## Biaxial strain in the (0001) plane needed for a chosen effective hole mass in Sc2AlGaO6 (P-6m2)

I look for the biaxial strain in the (0001) plane that gives Sc2AlGaO6 (P-6m2) an effective hole mass of 1.14 mₑ, within 0.01 mₑ. Method: PBEsol, run in CP2K. Structural relaxation was done separately, with LDA. Only -3, -2, -1 and 0 % can be computed, so I stay with those.

I begin with 0 % and get 1.10 mₑ. Since the first run sat at an extreme setting and gave too low a value, only one direction is left to search. The next run used -1 %. It gave 1.14 mₑ. This is close enough to 1.14 mₑ. The search ends after two runs.